### Tuning the minimum direct gap of CsMgCl3 (P6_3/mmc) by varying the biaxial strain in the (0001) plane

The task is to find the biaxial strain in the (0001) plane that gives CsMgCl3 (P6_3/mmc) a minimum direct gap of 7.235 eV within 0.004 eV. Each run is a PBE0@PBE calculation in GPAW. All geometries come from an earlier relaxation with PBE. Runs are restricted to the following settings: -0.5, 0, +0.5 and +1 %.

Starting at 0 %, the result is 7.207 eV. The result lies below the target, so a second point is needed to find the direction. At +0.5 % the value is 7.178 eV. A linear estimate from the last two points puts the target near -0.48 %. The closest setting that can be run is -0.5 %, and it gives 7.236 eV. That result is within the tolerance of the target, which ends the search.